**Pressure needed for a chosen density in AlNi2Ag (F-43m)**

At what pressure does the density of AlNi2Ag (F-43m) reach 8.306 g/cm³, within 0.030 g/cm³? Calculations with CHGNet 0.3.0 in the chgnet package were used to find out. Bear in mind that we can only look at 0, 3, 6 and 12 GPa, since those are the settings for which runs can be done here.

A first calculation at 0 GPa yields 8.002 g/cm³. The value so far is too low. Since pressure raises the density, the next setting to try is 3 GPa, which gives 8.158 g/cm³. From the last two runs, a linear estimate places the target at about 5.8 GPa. At 6 GPa, the closest available setting, the result is 8.291 g/cm³. The search is finished: the result lies within the tolerance, reached in three runs.

Each run discussed above appears in the table below, in the order it was performed.

```json
[
  {"pressure (GPa)": 0, "density (g/cm³)": 8.002},
  {"pressure (GPa)": 3, "density (g/cm³)": 8.158},
  {"pressure (GPa)": 6, "density (g/cm³)": 8.291}
]
```